**Searching crystals of two elements for a target band gap**

Which of these 11 crystals of two elements reaches a band gap of 4.22 eV, to within 0.20 eV? To find out, we run PBEsol calculations in VASP 6.6.1, one crystal after another.

For reference, the candidates and their volumes per atom from earlier calculations are:

| candidate | structure | volume per atom (Å³) |
|---|---|---|
| CuAu | R-3m | 14.49 |
| RbCl | rock salt | 35.09 |
| SnTe | rock salt | 31.10 |
| Ti5Si3 | P6_3/mcm | 15.03 |
| RbCl | Immm | 35.09 |
| HfC | rock salt | 12.20 |
| SnO2 | P6_422 | 22.77 |
| CoSn3 | Cu3Au type | 21.26 |
| SrO | rock salt | 16.90 |
| InP | I4mm | 20.34 |
| KBr | I4mm | 35.13 |

Previous results for crystals of two elements show band gap mostly increasing with volume per atom, so the candidates are chosen with that in mind. To begin, we calculate CoSn3 and obtain 0.00 eV. We need to go up, so we try KBr, whose volume per atom of 35.13 Å³ is larger. The calculation gives 4.34 eV. That matches 4.22 eV within the tolerance, so this crystal is the one, found after two runs.